**The search for a given density among crystals that contain nitrogen**

The question considered here is which of 12 crystals that contain nitrogen reaches a density of 14.629 g/cm³ to within 0.300 g/cm³. Calculations in UPET with PET-OMat-S address it, candidate by candidate.

The table below gives the mean atomic mass of the candidates, known before the search begins.

| candidate | structure | mean atomic mass (u) |
|---|---|---|
| In6As4PN | Pmm2 | 86 |
| ZrW5N6 | P-31m | 91 |
| W2P3N | Cm | 79 |
| ZrHf2Ta3N6 | P-62m | 90 |
| YInN2 | Pm | 58 |
| ZrHf3Ti2N6 | C2/m | 67 |
| Cr2WMoN4 | Cm | 55 |
| TaNb2N3 | Amm2 | 68 |
| La4Ga2N5 | C2/m | 70 |
| HfTaN | Pm | 124 |
| Ti2NbN3 | P-3m1 | 38 |
| WMoN2 | Cm | 77 |

Earlier results for crystals that contain nitrogen show that those with a higher mean atomic mass mostly also have a higher density. This tendency guides the choice of candidates here.

As the first candidate, Cr2WMoN4 is calculated, yielding a density of 9.894 g/cm³. Since the result falls short of the target, the next candidate is chosen with a higher mean atomic mass. This is In6As4PN, with a mean atomic mass of 86 u, and its calculation yields 5.418 g/cm³. This departs from the rule of thumb: the result for In6As4PN lies further from the target, so factors other than the mean atomic mass must also play a part. To raise the result, a candidate with a higher mean atomic mass is selected, namely ZrW5N6 (91 u). It yields 14.402 g/cm³. With this result, the crystal sought has been found, the target of 14.629 g/cm³ having been met after three runs.